Calculations with PBEsol, performed in VASP, are used to determine the biaxial strain in the (100) plane at which Zn3CdS4 (Pm) attains a mean nearest-neighbour distance of 2.334 Å, within 0.001 Å. The setting can take only the values -2.4, -1.6, -0.8 and 0 %, and no others are available for calculation.

The first run, at -1.6 %, gives 2.328 Å. At this stage the result was too low. It is known that stretching a crystal usually moves its atoms apart. Accordingly, the search moved to 0 %, where the calculated value was 2.340 Å. The straight line through the two most recent points crosses the target at about -0.80 %. A run at -0.8 %, the nearest available setting, gives 2.334 Å. As this is within the tolerance of the target value, no further runs were made. The search required three runs.

A complete list of the runs, in the order in which they were made, is given in the table below.

```
strain (%)  mean nearest-neighbour distance (Å)
-1.6                                      2.328
0                                         2.340
-0.8                                      2.334
```